### Finding one of the crystals of four elements with the wanted shear modulus

Which of 12 crystals of four elements has a shear modulus of 119.09 GPa, within 1.00 GPa? To answer this, we calculated the shear modulus of the candidates one at a time, with PET-OMat-S+D3(BJ) in UPET. The volume per atom of each candidate is known from earlier calculations and is listed in the table below.

```
candidate	volume per atom (Å³)
Ga3In3Sb5P (P31m)	30.16
Mo3TeSeS4 (Cm)	19.02
Cs2ZnPbBr6 (I4/m)	34.80
BaNb2P2O11 (R-3m)	15.01
YScAlN3 (P3m1)	11.24
Zn2BeSeS2 (P3m1)	18.62
Cd2Ge2AsP3 (C2)	22.95
Cd3HgTe3Se (Cm)	33.27
ZnCd3Se2S2 (Pmm2)	25.30
GaB3P2N2 (Imm2)	13.96
AlGa4In2Sb7 (Imm2)	30.55
Cd5TeSeS3 (Imm2)	27.62
```

For crystals of four elements, previous results indicate that the shear modulus tends to be lower where the volume per atom is larger, and the choice of the next candidate followed this trend. For Cd3HgTe3Se, the first candidate, the shear modulus turned out to be 12.22 GPa. This is too low, so we turned next to a crystal with a smaller volume per atom, namely YScAlN3, whose volume per atom is 11.24 Å³. It gave 119.47 GPa. This is the crystal that was sought, so the search ended here after two runs.